Among 10 crystals of space group P-43m that contain selenium, I looked for one with a band gap of 1.63 eV, give or take 0.06 eV. Each candidate was calculated separately with PBE in Quantum ESPRESSO. Earlier calculations give the following mean nearest-neighbour distance for the candidates:

```
candidate,mean nearest-neighbour distance (Å)
TaCu3Se4,2.46
Zn4Se3S,2.42
Mg3ZnSe4,2.54
Zn3CdSe4,2.52
Zn3HgSe4,2.52
Hg4Te3Se,2.80
Hg4Se3S,2.65
Zn4Te3Se,2.58
Cd4Te3Se,2.78
Cd4TeSe3,2.72
```

For crystals of space group P-43m that contain selenium, earlier results suggest that those with a larger mean nearest-neighbour distance mostly have a smaller band gap. That helps narrow down which candidate to try. First up: Hg4Te3Se, with a band gap of 0.00 eV. That's too low, so next is a crystal with a smaller mean nearest-neighbour distance: TaCu3Se4, at 2.46 Å. It gives 1.60 eV. This one meets the target of 1.63 eV, so the search ends here after two runs.